The question was which biaxial strain in the (0001) plane gave Ga3InSe2S2 (P3m1) a band gap of 0.262 eV, within 0.030 eV. It was answered with calculations using PBE+D3(BJ) in GPAW. The workflow allowed runs at 0, +1.2, +2.4 and +3.6 % and at no other settings.

Starting at 0 %, the calculated value was 0.939 eV. A value that was too high came from the first run, which had used the setting at the end of the range. The search therefore continued with +1.2 % on the only side left, and this run gave 0.696 eV. A straight line through the last two runs reached the target at about +3.3 %. The nearest setting available was +3.6 %, which gave 0.261 eV. The tolerance was met at this point, and the search ended.